Using VASP with r2SCAN, we search for the pressure at which Zr2Pb4Sb2O13 (Imm2) has a volume per atom of 14.264 Å³, to within 0.040 Å³. Runs can be done at 0, 3, 6 and 9 GPa, but not at any setting in between or beyond.

The search begins at 0 GPa, with a result of 14.564 Å³. The current result is too high. Given that pressure lowers the volume per atom, the setting 3 GPa is the sensible next step, and it yields 14.270 Å³. This result is close enough, so no further runs are needed.